**Setting the minimum direct gap of Sr2ZrSnO6 (C2/m) through the choice of biaxial strain in the (001) plane**

Using VASP with PBE, we change the biaxial strain in the (001) plane for Sr2ZrSnO6 (C2/m) until its minimum direct gap lies within 0.01 eV of 3.63 eV. You can run the calculation at -0.75, 0, +0.75 and +1.5 %, but at no other setting.

A first calculation at 0 % yields 3.72 eV.

Too high. With a single point the direction is unknown, so we try +0.75 %, which gives 3.63 eV. That meets the target 3.63 eV within the tolerance. Search complete after two runs.